**Screening crystals that contain gallium by band gap**

The search covers 10 crystals that contain gallium. The goal is a band gap within 0.09 eV of 3.17 eV, computed with TPSS in VASP for one candidate after another.

The volume per atom of every candidate is known from earlier calculations and listed below.

```
candidate	structure	volume per atom (Å³)
YGaN2	P-4m2	14.84
GaInAs2	P-4m2	26.17
AlGa2SbN2	P3m1	16.00
Y2GaN3	Cm	15.40
AlGa2N3	P3m1	11.26
Ga2S3	Cc	22.49
AlGaIn2Se6	P-6m2	25.06
AlGa3P2N2	P3m1	15.56
Al7GaN8	Pmm2	10.68
GaInP2	P-4m2	23.31
```

Earlier results for crystals that contain gallium show that those with a larger volume per atom mostly have a smaller band gap. This guides the choice.

We begin with AlGa2SbN2. Its band gap comes out as 0.00 eV. To raise the value, the next choice has a smaller volume per atom: Al7GaN8, with 10.68 Å³, giving 3.17 eV. This crystal is the one that was looked for, so the search ends after two runs.